Target: a mean nearest-neighbour distance of 2.2149 Å, within 0.0050 Å, among 11 crystals that contain tungsten. Candidates are run one by one with PBE+D3(BJ) in VASP 6.6.1. Known mean atomic masses of the candidates:

| candidate | structure | mean atomic mass (u) |
|---|---|---|
| WS3 | P4/nmm | 70.0 |
| ZrWSe2S2 | P3m1 | 82.9 |
| WMo2Se4S2 | Cm | 84.0 |
| WPBr | R3m | 98.2 |
| Ta2W2Se3S5 | Pm | 93.9 |
| TaWMo2Se3S5 | Pm | 79.5 |
| VWTe2S2 | P-6m2 | 92.4 |
| TaW3Te3Se5 | Pm | 125.8 |
| ReWSe2S2 | P-3m1 | 98.7 |
| ZrTaW2S8 | Pmm2 | 74.7 |
| WMo3Se4S4 | Pm | 76.3 |

Earlier results show a pattern for crystals that contain tungsten. Those with a higher mean atomic mass mostly also have a larger mean nearest-neighbour distance, which guides the next pick.

First: VWTe2S2, with a mean nearest-neighbour distance of 2.5467 Å. The result exceeds the target, so the search moves to a lower mean atomic mass: WS3 (70.0 u) yields 2.2174 Å. With this result the search is complete: this crystal meets 2.2149 Å.